The question is at which biaxial strain in the (001) plane the volume per atom of TiSiGe (C2/c) reaches 14.65 Å³, within 0.04 Å³. I answered it with PET-MAD-S 1.6 calculations in UPET. I can only run the calculations at -1.6, -0.8, 0, +0.8 and +1.6 %, so the answer has to come from one of those settings.

At 0 % the first calculation gives 14.82 Å³. At this point the value is too high. Since stretching a crystal usually gives it more volume, I moved to -1.6 %, which gave 14.46 Å³. Linearly, the last two runs point to about -0.76 %. I used -0.8 %, the nearest available setting, which comes out at 14.64 Å³. This is close enough to 14.65 Å³, so no further runs were needed.